The target is a density of 5.227 g/cm³ for Ga2In2Se3S (P3m1), with a tolerance of 0.010 g/cm³. Runs with PBE+D3(BJ) in GPAW 26.7.0 are made at different values of the biaxial strain in the (0001) plane until it is met. The accessible settings are limited to -3, -2, -1 and 0 %.

The initial run is made at 0 % and gives 5.076 g/cm³. Because stretching a crystal usually lowers its density, the search can respond to a value that is too low in a definite way. It continues with -2 %. That run gives 5.223 g/cm³. This lies within the tolerance of the target, and the search ends.